**Searching among crystals of four elements for a chosen band gap**

To find which of 11 crystals of four elements reaches a band gap of 2.14 eV within 0.10 eV, candidates are calculated in turn with PBEsol in CP2K. Structural relaxation was carried out in advance with r2SCAN, and the values were calculated for those structures.

The mean atomic mass is already known for each candidate and is listed in the following table.

| candidate | mean atomic mass (u) |
|---|---|
| Ti2SnPbO6 (P4/mmm) | 51.8 |
| Na2SrSiS4 (I-4) | 36.2 |
| TaVW2O8 (Cmm2) | 60.6 |
| ZrPtSn2Te8 (C2/m) | 128.7 |
| Ba3HfPb2O9 (P4/mmm) | 76.6 |
| TaInPb2O6 (I4/m) | 80.6 |
| HfTi2NbN4 (P4/mmm) | 52.9 |
| Na2SrSiS4 (P-42_1m) | 36.2 |
| BaZr2PbO6 (Fm-3m) | 62.3 |
| Ta2W4CN5 (Cm) | 98.3 |
| CaCdC2O6 (R-3) | 27.3 |

In earlier results for crystals of four elements, candidates with a higher mean atomic mass have mostly had a smaller band gap. This is used here to narrow the choice.

For BaZr2PbO6, the first candidate, the result is 2.96 eV. The result lies above the target, so the next choice is TaInPb2O6, with a higher mean atomic mass of 80.6 u. This gives 2.17 eV. This is the crystal the search was looking for, so no further candidates need to be checked.